Using LDA in CP2K 2026.2, we calculate the minimum direct gap of 10 sheets that contain selenium one at a time until one reaches 1.377 eV, within 0.030 eV.

For each candidate, the table below lists the mean nearest-neighbour distance obtained in earlier calculations.

| candidate | form | mean nearest-neighbour distance (Å) |
|---|---|---|
| GaSbSe3 | single layer | 2.6523 |
| MoSe2 | 2 layers | 2.5100 |
| Al4TeSeS2 | single layer | 2.3587 |
| SnSe2 | 4 layers | 2.6968 |
| InSbSe3 | 2 layers | 2.7445 |
| GaSbTeSe2 | single layer | 2.7377 |
| GaInSe2 | turned 180°, Se over a hollow | 2.5370 |
| Bi4Se5S | single layer | 2.8555 |
| SnSb2Te2Se2 | single layer | 2.9011 |
| Bi2Sb2Te5Se | 2 layers | 2.9484 |

For sheets that contain selenium, earlier results indicate that the minimum direct gap is mostly smaller where the mean nearest-neighbour distance is larger. This relation helps in choosing which candidate to try. We begin with InSbSe3, for which the calculation gives 0.733 eV. As the value is too low, the next candidate should have a smaller mean nearest-neighbour distance. For Al4TeSeS2, with 2.3587 Å, the calculation gives 1.392 eV. That crystal meets the target within the tolerance, so the search concludes here, having taken two runs.